The task is to tune the share of Mg replaced by Zn for MgO (rock salt) until its maximum zone-centre vibration frequency is 495 cm⁻¹, give or take 4 cm⁻¹. Each run is a vdW-DF-cx calculation in SIESTA. Runs are possible only at 0, 25, 50, 75 and 100 %.

At 75 %, the first run gives 471 cm⁻¹. That is below the target. A single run cannot tell the direction, so we also try 25 %. It gives 508 cm⁻¹.

A straight line through the last two runs reaches the target at about 43 %. The nearest available setting is 50 %. It gives 493 cm⁻¹. The tolerance is met, and no further run is needed.